# Finding the pressure at which NbIrRu2O8 (Imm2) reaches a target density

Calculations with MACE-MPA-0 in MACE are used to find the pressure at which the density of NbIrRu2O8 (Imm2) equals 7.58 g/cm³ to within 0.01 g/cm³. Only the settings 0, 2.5, 5 and 10 GPa were available for the runs.

With 10 GPa as the first setting, the result is 7.80 g/cm³.

It is known that pressure raises the density. With the present value too high, the next run therefore uses 2.5 GPa, which yields 7.58 g/cm³. Since this result is close enough to the target of 7.58 g/cm³, the search ends.